I sought the share of Sn replaced by Ge at which the volume per atom of Sn2SeS3 (R-3m) comes to 19.265 Å³ with a tolerance of 0.200 Å³, running LDA calculations in the unnamed plane-wave code at several settings. The available data are limited to the settings 0, 25, 50, 75 and 100 %.

The first run, at 50 %, gives 21.322 Å³.
That is too high, but from one point alone I cannot tell which direction lowers it. I therefore tried 25 % and obtained 22.281 Å³.
I reversed course and ran at 75 %, on the other side, because the previous step had gone the wrong way. The result there is 20.285 Å³.
Since the last change brought the value closer but not close enough, I went further, to 100 %, where the result is 19.322 Å³.
The result falls within the tolerance, and four runs were enough to reach it.